The question addressed is at which biaxial strain in the (110) plane the minimum direct gap of PbTiO3 (P4mm) reaches 3.643 eV, within 0.020 eV. This is answered by HSE06 calculations in VASP. All calculations were performed on structures previously relaxed with PBEsol. Only the settings -2, -1, 0, +1 and +2 % are available for the runs.

A first run was made at 0 %, giving 3.734 eV.

This value is too high, and from a single run the direction of the correction cannot be told, so a second run was made at -1 %. It gave 3.631 eV.

The value is accepted, since it falls within the tolerance of the target. The search ends after two runs.